Strain along [100] under uniaxial stress as a control on the mean nearest-neighbour distance of Si3Ge3SnC (Cm)

We sought the strain along [100] under uniaxial stress at which the mean nearest-neighbour distance of Si3Ge3SnC (Cm) reached 2.141 Å to within 0.001 Å, using PBEsol calculations in VASP. Runs were possible only at -1, 0, +1 and +2 %.

The search began at 0 %, with a result of 2.138 Å. The value was too low. Since stretching a crystal usually moves its atoms apart, the next run used +1 %, which gave 2.141 Å. This was within the tolerance, and the search ended after two runs.